Finding the share of Nb replaced by Ta that gives NbAsP (Cm) a desired density

To find out which share of Nb replaced by Ta gives NbAsP (Cm) a density of 6.59 g/cm³, within 0.10 g/cm³, we carry out a series of PBE calculations in CP2K 2026.2. Calculations are available only at the following settings: 0, 25, 50, 75 and 100 %.

A first calculation at 100 % yields 9.24 g/cm³. Starting at the limit of the range, the first run gave too high a value. The remaining settings all lie on one side of it. Of these, 75 % comes next. Its run gives 8.50 g/cm³. From a linear estimate based on the last two runs, the target should be reached near 10 %. The closest setting we can use is 0 %, and it yields 6.31 g/cm³. With the target enclosed by the results at 0 % and 75 %, we choose 50 % between them and obtain 7.77 g/cm³. The target lies between the results at 0 % and 50 %, so we try 25 %, which lies between them. It gives 7.04 g/cm³. The two neighbouring settings 0 % and 25 % bracket the target of 6.59 g/cm³, and neither comes within the tolerance. The nearer result belongs to 0 % and equals 6.31 g/cm³. Drawing a straight line between the two results suggests that the target would be reached at about 10 %.